Finding a given Debye temperature among crystals that contain arsenic

Goal: a Debye temperature of 271 K, within 5 K, among 15 crystals that contain arsenic. Method PBEsol, program unnamed, one crystal per run.

Candidates with their volume per atom, as calculated before:

```
candidate      structure  volume per atom (Å³)
Y4ScAs5             I4/m                22.985
Mn3As              Pm-3n                11.239
Cu2AgAsSe4         I-42m                22.214
Mg2GeSnAs4           I-4                26.050
NaAsSe2             R-3m                22.621
BaHfAs2             R-3m                25.546
Al3AgAs2Se2        P-4m2                23.496
Hf2AsP          P6_3/mmc                18.264
MgZr2As3Cl        P4/mmm                21.550
In3As2P             Pmm2                27.242
AlAs                Pa-3                20.882
CuGeAsS              R3m                19.720
AlGa2In3As6         P3m1                25.415
AlGa3Sb2As2           Cm                25.606
Sr6Li2SbAsO12        R-3                13.375
```

Among crystals that contain arsenic, those with a larger volume per atom have mostly had a lower Debye temperature in earlier results, so the search uses volume per atom as a guide.

Began with Mn3As, which gives 361 K.

Above target, so larger volume per atom next: Hf2AsP, volume per atom 18.264 Å³, gives 358 K.

Too high, so the search moves to a larger volume per atom. AlGa2In3As6, with 25.415 Å³, gives 274 K.

Accepted as the crystal looked for. Total: three runs.